The search concerns 12 crystals that contain selenium. The aim is to find one with a mean nearest-neighbour distance of 2.6557 Å ± 0.0090 Å, calculating the candidates one at a time with PBE+D3(BJ) in VASP.

The mean atomic mass of each candidate is already known and is listed below.

| candidate | mean atomic mass (u) |
|---|---|
| Ga4In4Se7S (P3m1) | 82.69 |
| Nb2W2Se7S (Pm) | 94.86 |
| MoSeS (C2/m) | 68.99 |
| Al2Ga5InSe8 (P3m1) | 71.82 |
| Nb2Pt2Se7S (Pm) | 96.74 |
| V2W2SeS7 (Pm) | 64.41 |
| ReWTe3Se (P3m1) | 138.64 |
| Al2GaIn3Se4S2 (Cm) | 70.68 |
| HfNbSe4 (C2/m) | 97.88 |
| TaW2SnSe8 (Pmm2) | 108.26 |
| W2SeS3 (P-3m1) | 90.47 |
| NbTeSe (P-6m2) | 99.83 |

In earlier results for crystals that contain selenium, the mean atomic mass and the mean nearest-neighbour distance mostly rise together: a higher mean atomic mass comes with a larger mean nearest-neighbour distance. The search uses this.

Starting with HfNbSe4, the result is 2.6177 Å. This is too low, so a crystal with a higher mean atomic mass is next: TaW2SnSe8, with 108.26 u. It gives 2.5700 Å. Contrary to the expected tendency, TaW2SnSe8 lies further from the target than before. The mean atomic mass alone does not decide the outcome, and the search goes on. Since the value is too low, the search moves to a higher mean atomic mass. ReWTe3Se, with 138.64 u, gives 2.6549 Å. This crystal fulfils the condition. The search ends after three runs.